Which of 13 crystals of space group R3m has an effective hole mass of 0.245 mₑ, within 0.030 mₑ? We compute the effective hole mass one candidate at a time with PBEsol in VASP 6.6.1. Earlier calculations give the minimum direct gap of each candidate:

\begin{tabular}{lr}
\hline
candidate & minimum direct gap (eV) \\
\hline
MgZn4S5 & 2.179 \\
NaBiTe2 & 1.173 \\
Zn3BeS4 & 2.543 \\
ZnAlAsSe & 1.327 \\
Al7As3P4 & 2.023 \\
GeSnN2 & 1.443 \\
Zn5Te4Se & 0.678 \\
Al2In3As2P3 & 0.660 \\
CaPCN & 1.749 \\
MgZr2PbO6 & 2.704 \\
KGeAsO & 0.709 \\
Y2ScGaN4 & 1.300 \\
Al4In3As4P3 & 0.800 \\
\hline
\end{tabular}

Earlier results for crystals of space group R3m show that those with a larger minimum direct gap mostly have a larger effective hole mass, which guides the choice.

1. First up is NaBiTe2: 0.291 mₑ.
2. Too high. Next is Al4In3As4P3, with the smaller minimum direct gap of 0.800 eV, giving 0.231 mₑ.

The target, 0.245 mₑ, is met within tolerance, so the search ends with this crystal after two runs.